# Selecting from crystals of four elements by transverse speed of sound

This search aimed to find, among 9 crystals of four elements, one whose transverse speed of sound came within 0.06 km/s of 3.46 km/s. Each candidate was calculated in turn with SevenNet-l3i5+D3(BJ) using SevenNet.

For each candidate, the volume per atom from earlier calculations is collected in the table below.

| candidate | structure | volume per atom (Å³) |
|---|---|---|
| Cd3Hg3Se5S | P3m1 | 28.6 |
| Li2Ga2Se3S | C2 | 21.9 |
| Ba2ZrPbO6 | I4/m | 15.6 |
| BaSr3Sn4O8 | P1 | 17.9 |
| Al3InSbAs3 | Cm | 25.8 |
| TaAlPb2O6 | P4/mmm | 12.4 |
| AlGa4As4P | Cm | 22.3 |
| Gd3YSc4O12 | Pm | 12.5 |
| Na2NbSbO6 | R-3 | 11.9 |

Earlier results for crystals of four elements showed that those with a larger volume per atom mostly had a lower transverse speed of sound, and this guided the choice of candidates. The search began with Cd3Hg3Se5S, which gave 1.30 km/s. The result was too low. A candidate with a smaller volume per atom was therefore chosen, Na2NbSbO6 at 11.9 Å³, and it gave 3.46 km/s. This crystal met the target within the tolerance, which concluded the search after two runs.